The task is to find which of 8 crystals that contain lanthanum has a formation energy of -1.057 eV/atom, within 0.100 eV/atom. The formation energy is computed with optB88-vdW in SIESTA, one candidate at a time. From earlier calculations, the mean nearest-neighbour distance of each candidate is already known:

| candidate | mean nearest-neighbour distance (Å) |
|---|---|
| La2ScInO6 (R3) | 2.165 |
| LaVO4 (I4_1/amd) | 1.855 |
| Sr2LaNbO6 (Fm-3m) | 2.241 |
| La2Ag3Pt3 (Amm2) | 2.897 |
| LaScO3 (R-3c) | 2.153 |
| LaAlSi (P-6m2) | 2.751 |
| La3ScO6 (R3) | 2.224 |
| La2BeP2Te (P-6m2) | 2.521 |

For crystals that contain lanthanum, previous results indicate that the formation energy mostly rises with the mean nearest-neighbour distance: a larger mean nearest-neighbour distance tends to mean a higher formation energy. The choice of candidate follows this trend.

1. Starting with LaAlSi, we obtain -0.673 eV/atom.
2. Since the value is too high, the next choice is La2BeP2Te, whose mean nearest-neighbour distance of 2.521 Å is smaller. It yields -1.010 eV/atom.

This crystal meets the target of -1.057 eV/atom within the tolerance, so it is the one we were looking for, found after two runs.